Pressure as a control on the volume per atom of Zn2Cu4GeSnSe8 (C2)

Using r2SCAN in VASP, the pressure is varied until the volume per atom of Zn2Cu4GeSnSe8 (C2) lies within 0.020 Å³ of 22.286 Å³. Runs are possible at 0, 0.5, 1 and 1.5 GPa only, so the answer has to be one of these settings.

At 0 GPa, the first run yields 22.459 Å³. With the value too high, the choice of the next setting follows from the fact that pressure lowers the volume per atom. It is 0.5 GPa, with a result of 22.291 Å³. With this value inside the tolerance, the search stops after two runs.